### Mean nearest-neighbour distance of In2NiSnO6 (P-6m2) versus biaxial strain in the (0001) plane: search for a target value

The mean nearest-neighbour distance of In2NiSnO6 (P-6m2) should reach 2.0480 Å, within 0.0004 Å. The biaxial strain in the (0001) plane needed for this is found by PET-OMat-S calculations in UPET. Runs can be made at 0, +1.2, +2.4 and +3.6 % and at no other settings.

A first run at 0 % gives 2.0428 Å. The value so far is too low. Since stretching a crystal usually moves its atoms apart, the next setting is +1.2 %, which gives 2.0448 Å. A straight line through the last two runs reaches the target at about +3.1 %. The nearest available setting, +3.6 %, gives 2.0518 Å. By linear estimate from the last two runs, the target lies at about +2.3 %. The run at +2.4 %, the nearest setting available, gives 2.0479 Å. At +2.4 %, with 2.0479 Å, the target is met. In total, four runs were needed.